The question addressed here is which of 11 crystals that contain nickel has a longitudinal speed of sound of 7.68 km/s, within 0.10 km/s. The longitudinal speed of sound is calculated with MACE-MPA-0 in MACE 0.3.16, one candidate at a time. The table below gives, for each candidate, the volume per atom from earlier calculations.

```json
[
  {"candidate": "YVNi2Sn2", "structure": "R3m", "volume per atom (Å³)": 19.48},
  {"candidate": "CoNi3Pd2", "structure": "C2", "volume per atom (Å³)": 12.62},
  {"candidate": "Ni3RuSi2Ge2", "structure": "Pm", "volume per atom (Å³)": 13.34},
  {"candidate": "MgNiO2", "structure": "P-3m1", "volume per atom (Å³)": 9.68},
  {"candidate": "MnNi6Pt", "structure": "Pmm2", "volume per atom (Å³)": 11.85},
  {"candidate": "Ni3Sn2Sb2", "structure": "Cm", "volume per atom (Å³)": 18.58},
  {"candidate": "NiAg2Ru", "structure": "R3m", "volume per atom (Å³)": 15.14},
  {"candidate": "Ni5Si3", "structure": "Cmmm", "volume per atom (Å³)": 10.99},
  {"candidate": "MnFeNi5Pt", "structure": "Pmmm", "volume per atom (Å³)": 12.02},
  {"candidate": "Co2Ni3Cu", "structure": "Cm", "volume per atom (Å³)": 11.11},
  {"candidate": "NbNi4", "structure": "I4/m", "volume per atom (Å³)": 12.21}
]
```

For crystals that contain nickel, earlier results indicate that the longitudinal speed of sound is mostly lower where the volume per atom is larger. The choice of the next candidate follows this.

1. For CoNi3Pd2, the first candidate, the calculated longitudinal speed of sound is 5.26 km/s.
2. With the value too low, MgNiO2 is chosen next for its smaller volume per atom of 9.68 Å³. Its result is 7.92 km/s.
3. A straight line through the last two results puts the target at a volume per atom of about 9.95 Å³. Of those left, Ni5Si3 comes nearest (10.99 Å³), and it gives 6.26 km/s.

The search ends here without a match. Taken together with the guiding rule, the results so far place the volume per atom of the wanted crystal between 9.68 Å³ and 10.99 Å³, yet none of the untried candidates falls in this interval. The closest result, obtained after three runs, was that of MgNiO2, at 7.92 km/s.